At what pressure does BaS (rock salt) have a bulk modulus of 55.0 GPa, within 1.0 GPa? PBEsol runs in Quantum ESPRESSO are used to find out. Runs are possible only at 0, 2, 4 and 6 GPa.

Run one: 0 GPa, giving 46.6 GPa. Already at an end of the range, the first run gave a value that is too low. That leaves settings on one side only. Next is 4 GPa, which gives 63.9 GPa. From the last two runs, a linear estimate gives roughly 1.9 GPa. 2 GPa is the nearest setting on offer, and it yields 55.4 GPa. This lies within the tolerance. Done in three runs.